Target: a volume per atom of 19.96 Å³ for TaWMo2Se8 (Pmm2), within 0.07 Å³. The setting to vary is the biaxial strain in the (010) plane. All runs use GFN1-xTB in tblite. The search is limited to 0, +1, +2 and +3 %. Runs cannot be made at any other setting.

A first calculation at 0 % gives 19.07 Å³. The value so far is too low. It is known that stretching a crystal usually gives it more volume. The next setting is therefore +2 %. It gives 19.75 Å³. A linear estimate from the last two runs points to about +2.6 %. The closest setting that can be used is +3 %. The result there is 20.09 Å³. The target, 19.96 Å³, sits between two neighbouring settings. These are +2 % and +3 %. Each result is outside the tolerance. +3 % gives the nearer value, 20.09 Å³. Interpolating between them gives roughly +2.6 %.